Using r2SCAN in the unnamed plane-wave code, we calculate the bulk modulus of 11 crystals of space group Im-3m one at a time until one comes to 111.23 GPa, within 6.00 GPa.

Earlier calculations provide the volume per atom of every candidate. We collect them in the following table.

| candidate | volume per atom (Å³) |
|---|---|
| Al4Rh3Ru | 13.17 |
| YSc3Cu4 | 17.90 |
| Sc4AlRu3 | 16.95 |
| Ta7In | 18.26 |
| Th4As3P | 23.90 |
| Y3ScCu4 | 19.84 |
| La4MgZn3 | 27.50 |
| Th4AsP3 | 22.99 |
| Al3GaCo4 | 11.31 |
| WMo3O12 | 13.62 |
| Y4InCu3 | 22.58 |

Earlier results for crystals of space group Im-3m show that those with a larger volume per atom mostly have a lower bulk modulus, and we use this to guide the choice. Our first choice is WMo3O12. Its bulk modulus is 237.24 GPa. That is too high, so next comes a crystal with a larger volume per atom: Th4AsP3, whose volume per atom is 22.99 Å³. It gives 107.47 GPa. The value agrees with the target within the tolerance, and the search is complete after two runs.